The question is which pressure brings the mean nearest-neighbour distance of Mo (bcc) to 2.7131 Å, with a tolerance of 0.0010 Å. It is answered with PBE calculations in VASP 6.6.1. No runs can be made at settings other than 0, 2.5, 5 and 7.5 GPa.

At 0 GPa, the first calculation gives 2.7381 Å. The value so far is too high. Since pressure usually brings the atoms closer together, the next setting is 2.5 GPa, which gives 2.7295 Å. From a straight line through the two latest points, the target lies at about 7.3 GPa. At 7.5 GPa, the nearest setting, the result is 2.7134 Å. The result lies close enough to the target of 2.7131 Å, so no further run is needed.